Calculations with PBEsol in the unnamed plane-wave code were made, one candidate at a time, to find which of 9 crystals of space group I4mm reached a maximum zone-centre phonon frequency without LO shift of 528 cm⁻¹, within 20 cm⁻¹.

For each candidate, the bulk modulus from earlier calculations is collected in the table below.

\begin{tabular}{lr}
\hline
candidate & bulk modulus (GPa) \\
\hline
TiAlRu & 174.96 \\
ZrTiVN3 & 279.25 \\
Zr2NbCN2 & 274.37 \\
Nb2V2Si4As3P & 167.77 \\
SrAuGe3 & 75.06 \\
HfTi2N2O & 259.88 \\
SrCuGe3 & 72.68 \\
TiAlCu & 133.56 \\
SrAgGe3 & 66.64 \\
\hline
\end{tabular}

In selecting candidates, I relied on the trend found earlier for crystals of space group I4mm: those with a higher bulk modulus mostly showed a higher maximum zone-centre phonon frequency without LO shift.

The calculation for HfTi2N2O, the first candidate, gave 651 cm⁻¹.

This was too high, so a crystal with a lower bulk modulus was tried next: Nb2V2Si4As3P, with a bulk modulus of 167.77 GPa. It gave 524 cm⁻¹.

With this result the crystal being looked for had been found, after two runs.